Screening of crystals of three elements for a specified mean nearest-neighbour distance

The aim was to find, among 11 crystals of three elements, a crystal whose mean nearest-neighbour distance equals 2.3015 Å to within 0.0300 Å. Each candidate was calculated in turn using PBEsol in the unnamed plane-wave code. The candidates and their known mean atomic masses are listed in the table below.

\begin{tabular}{lrr}
\hline
candidate & structure & mean atomic mass (u) \\
\hline
Zn2Sn5O7 & C2/m & 59.74 \\
TiNbMo2 & Heusler & 83.17 \\
YTaC2 & R-3m & 73.47 \\
CoAgGe2 & Pmn2\_1 & 78.02 \\
HfGeO4 & P-3m1 & 52.52 \\
CaNi2Ge2 & I4/mmm & 60.54 \\
Al4Sb3As & R3m & 68.52 \\
CrMoAs4 & P2/m & 74.61 \\
MgNiO3 & R-3 & 26.20 \\
ZrSO & P4/nmm & 46.43 \\
Al3Co4Si & R3 & 43.10 \\
\hline
\end{tabular}

The selection relied on a trend seen in earlier results for crystals of three elements, in which a higher mean atomic mass usually accompanies a larger mean nearest-neighbour distance.

For the first candidate, CoAgGe2, the calculation gave 2.4087 Å.

To lower the value, a candidate with a lower mean atomic mass was selected. YTaC2, with 73.47 u, gave 2.2936 Å.

This crystal thus satisfies the target of 2.3015 Å and concludes the search.